This search goes through 9 crystals of space group R32 that contain oxygen to find a band gap of 4.954 eV, within 0.200 eV. We calculate the band gap with r2SCAN in GPAW for one crystal at a time.

The known mean atomic mass of all candidates appears in the following table.

```
candidate	mean atomic mass (u)
SiO2	20.0
Sc2ZrPbO6	48.4
CaAl2SnO6	30.9
AlGaO3	28.9
ScAlO3	24.0
CaHfAl2O6	36.9
ScInO3	41.6
Al2SnPbO6	47.6
CdSnO3	55.8
```

The choice follows a trend from earlier results for crystals of space group R32 that contain oxygen: those with a higher mean atomic mass mostly have a smaller band gap. For ScInO3, the first candidate, the calculated band gap is 3.505 eV. The result lies below the target. We therefore turn to CaAl2SnO6, whose mean atomic mass of 30.9 u is lower, and obtain 1.704 eV. Against the rule of thumb, CaAl2SnO6 takes us further from the target. The mean atomic mass does not decide the outcome alone. Since the value is too low, we choose SiO2, with a lower mean atomic mass of 20.0 u. The calculation gives 6.341 eV. The last two points, on a straight line, place the target near a mean atomic mass of 23.3 u. We choose ScAlO3, whose mean atomic mass of 24.0 u comes closest, and obtain 4.952 eV. That matches the target of 4.954 eV, and the search stops after four runs.